**YScAl2N4 (P2/m): finding the biaxial strain in the (001) plane that gives the wanted volume per atom**

This entry records a search over biaxial strain in the (001) plane for YScAl2N4 (P2/m). The target is a volume per atom of 10.840 Å³, within 0.010 Å³, and each run is a SevenNet-0 calculation in SevenNet. The available runs cover -1.5, -1, -0.5 and 0 % and nothing in between.

My first calculation is at 0 %. It gives 10.906 Å³. At this point the value was too high, and it is known that stretching a crystal usually gives it more volume. Following that, I tried -0.5 %, which gave 10.839 Å³. That is within the tolerance, so I ended the search here after two runs. An interpolation between the runs puts exactly 10.840 Å³ at about -0.493 %.